# Finding a specified elastic constant C12 among crystals that contain silver

Aim of this experiment: find, among 12 crystals that contain silver, one with an elastic constant C12 of 49 GPa (tolerance 3 GPa). Method: PET-OMat-S in UPET 0.3.1, one candidate after the other. We begin from values obtained in earlier calculations. The formation energy of each candidate is shown below.

| candidate | structure | formation energy (eV/atom) |
|---|---|---|
| Al7Ag | Fm-3m | 0.0069 |
| In2Ag2Bi | P3m1 | 0.0475 |
| LiAgPbN2 | P-4m2 | 0.5843 |
| Li2AgAu | Heusler | -0.4140 |
| NiAgAsBr | R3m | -0.0935 |
| Ti3Ag5 | P4/mmm | 0.0677 |
| BaAg2Se2 | I4/mmm | -0.8618 |
| InAgSeS | R-3m | -0.3391 |
| CoAg | P4/nmm | 0.2198 |
| Co5NiAg6 | P3m1 | 0.2940 |
| Cd3Cu7Ag2 | P-4m2 | 0.0722 |
| Ca3Ag3SbP2 | P-6 | -0.7078 |

The choice is guided by earlier results for crystals that contain silver. In those, crystals with a higher formation energy mostly show a higher elastic constant C12.

1. We begin with Cd3Cu7Ag2. Result: 96 GPa.
2. That is too high, so a crystal with a lower formation energy is next: Li2AgAu, with a formation energy of -0.4140 eV/atom. It gives 48 GPa.

That meets the target of 49 GPa, so the search stops with this crystal.